## Na (Pm-3n): solving for the thickness of a film with (001) faces at a wanted mean nearest-neighbour distance

For Na (Pm-3n), I searched for the thickness of a film with (001) faces that gives a mean nearest-neighbour distance of 3.385 Å within 0.003 Å, using PET-OMAD-S in UPET 0.3.1. There are no runs outside 4.1, 7.5, 10.8 and 14.1 Å, so intermediate settings cannot be checked.

The initial calculation at 10.8 Å gives 3.394 Å.

Above the target, and one run cannot tell which way to move. At 7.5 Å: 3.383 Å.

That is within the tolerance of the target, so the search stops here after two runs.